The task is to find the biaxial strain in the (010) plane at which Mg6SiGeSn (Imm2) has a density of 2.872 g/cm³, within 0.005 g/cm³. Each trial is a PET-OMat-S calculation in UPET 0.3.1. The calculations can be carried out only at the following settings: 0, +0.8, +1.6 and +2.4 %.

A first calculation at +1.6 % yields 2.838 g/cm³. Our value is too low at this stage. Since stretching a crystal usually lowers its density, the next setting to try is 0 %, and it gives 2.908 g/cm³. The straight line through the last pair of points crosses the target at about +0.82 %, so the next run is at +0.8 %, the nearest setting. It yields 2.873 g/cm³. This meets the target of 2.872 g/cm³ within the tolerance, and the search ends after three runs.